Goal: a density of 3.74 g/cm³ for Ge2CSO (Cc), within 0.01 g/cm³, set by biaxial strain in the (001) plane. All runs are PBE calculations in GPAW. Calculations can be set up at -1.5, -0.75, 0, +0.75 and +1.5 % and at no other settings.

Run 1 is at -0.75 %: 3.78 g/cm³. The value is too high. Since stretching a crystal usually lowers its density, the next run uses 0 %, which gives 3.73 g/cm³. The result lies within the tolerance, and no further runs are needed.